**Searching crystals of space group R-3 that contain oxygen for a chosen volume per atom**

Using PET-OMat-S in UPET 0.3.1, we calculate the volume per atom of 12 crystals of space group R-3 that contain oxygen one at a time until one reaches 10.1 Å³, within 0.2 Å³. Each candidate's mean atomic mass, known beforehand, appears in the table below.

| candidate | mean atomic mass (u) |
|---|---|
| Ba2LaIrO6 | 70.18 |
| KSbP2O8 | 29.23 |
| LiNbO3 | 29.57 |
| ScGaB2O6 | 23.23 |
| AlCoO3 | 26.78 |
| Cd2SiGeO6 | 42.15 |
| La2MnFeO6 | 48.46 |
| TiFeBi2O6 | 61.77 |
| Li2NbAsO6 | 27.77 |
| Ba2Zr2Ge3O12 | 45.63 |
| Li2NbSbO6 | 32.45 |
| Li2NbBiO6 | 41.18 |

Within crystals of space group R-3 that contain oxygen, earlier results link a higher mean atomic mass to a larger volume per atom in most cases, which offers a guide for the search.

1. The search starts with KSbP2O8, whose volume per atom is found to be 14.9 Å³.
2. Since the value is too high, we move to a crystal with a lower mean atomic mass, namely ScGaB2O6 at 23.23 u. Its result is 9.6 Å³.
3. Drawing a straight line through the two most recent results, the target corresponds to a mean atomic mass of roughly 23.80 u. Of the candidates left, AlCoO3 (26.78 u) is nearest, and its result is 8.7 Å³.
4. For AlCoO3, the value moved the wrong way despite its mean atomic mass, which shows that other factors play a part. The search goes on. Being below the target, this result leads us to Li2NbAsO6, which has a higher mean atomic mass of 27.77 u. The calculation returns 10.0 Å³.

That crystal meets the target within the tolerance, so the search concludes here, having taken four runs.